Using PBEsol in GPAW 26.7.0, we calculate the volume per atom of In2Au (antifluorite) at several values of the biaxial strain in the (001) plane until it reaches 23.33 Å³, within 0.02 Å³. Here the available settings are -1, -0.5, 0, +0.5 and +1 %, and results exist for no others.

We begin at 0 % and obtain 23.12 Å³.

As the value we have is too low, we use the fact that stretching a crystal usually gives it more volume to decide where to go next. This points to +1 %, for which the calculation gives 23.34 Å³. With this result inside the tolerance, the search is finished.